### What biaxial strain in the (001) plane gives Cd3SnTe2Se2 (P4mm) the mean nearest-neighbour distance we want?

The question here is which biaxial strain in the (001) plane brings the mean nearest-neighbour distance of Cd3SnTe2Se2 (P4mm) to 2.8759 Å, within 0.0020 Å. We answer it with rev-vdW-DF2 calculations in VASP. Runs are possible at 0, +1, +2 and +3 %, and at no other settings.

The search opens at 0 %, with a result of 2.8837 Å.

The opening run sat at one end of the range of settings, and its value was too high. With only one direction left to explore, we move to +1 %, which produces 2.8761 Å.

This meets the target of 2.8759 Å within the tolerance, so no further runs are needed. In all, the search took two runs.